Setting the film height of Hf4Te5Se3 (single layer) by variation of biaxial strain in its plane

Using PBEsol in GPAW, runs on Hf4Te5Se3 (single layer) are made at several values of biaxial strain in its plane until the film height comes to 3.72 Å, within 0.01 Å. It should be recorded that runs were possible at -0.75, 0, +0.75 and +1.5 % and at no other settings.

Starting at 0 %, the calculation yielded 3.69 Å.

As the value is too low and the direction is not yet known, a second point was calculated at −0.75 %. The result was 3.72 Å. The target is thus met within the tolerance, and the search concludes.